Let's find the share of Al replaced by In at which the lattice parameter a of AlFeCo2 (Heusler) hits 4.05 Å, within 0.01 Å. We use the unnamed code with PBEsol for each run. The list of possible settings is short: 0, 33.3, 66.7 and 100 %. Nothing outside that list can be run.

First we try 33.3 %. The result is 4.03 Å. That is too low, and from one run we can't tell which way to go. So we try 100 % as well, which gives 4.16 Å. We know the answer lies somewhere between 33.3 % and 100 %. So we pick 66.7 % in that range and get 4.09 Å. So the search ends without a setting that works. The results for 33.3 % and 66.7 % sit on either side of 4.05 Å, and each is outside the tolerance. Of the two, 33.3 % comes closest, with 4.03 Å. Drawing a straight line between them, we would reach the target at roughly 44 %.